### Picking a crystal by maximum zone-centre phonon frequency without LO shift from among crystals that contain phosphorus

Let's find a crystal among 11 crystals that contain phosphorus whose maximum zone-centre phonon frequency without LO shift is 1122 cm⁻¹, within 40 cm⁻¹. We run UPET 0.3.1 with PET-MAD-S 1.6 on one candidate at a time. Earlier calculations give us the volume per atom of every candidate, as listed here:

| candidate | volume per atom (Å³) |
|---|---|
| In2B2PN3 (Cm) | 12.202 |
| Hg2PH (R3m) | 20.501 |
| Y2BiP3 (P-6m2) | 24.219 |
| Na6PN (P-6m2) | 19.643 |
| InSi2PO8 (I-4m2) | 9.641 |
| In5SbAs2P2 (I-4m2) | 28.508 |
| In6AsP5 (P3m1) | 26.147 |
| Al4P3N (R3m) | 17.827 |
| BaPd2GeP (P4mm) | 20.338 |
| Rb4PBr (P-6m2) | 37.658 |
| Zn2HgSn3P6 (P-4m2) | 23.581 |

To choose the next candidate, we lean on earlier results for crystals that contain phosphorus, which show that those with a larger volume per atom mostly have a lower maximum zone-centre phonon frequency without LO shift.

First up is In5SbAs2P2, with a maximum zone-centre phonon frequency without LO shift of 308 cm⁻¹.

With the value below the target, In2B2PN3 is tried next for its smaller volume per atom of 12.202 Å³. The result is 1134 cm⁻¹.

In2B2PN3 meets the target with 1134 cm⁻¹. That took two runs.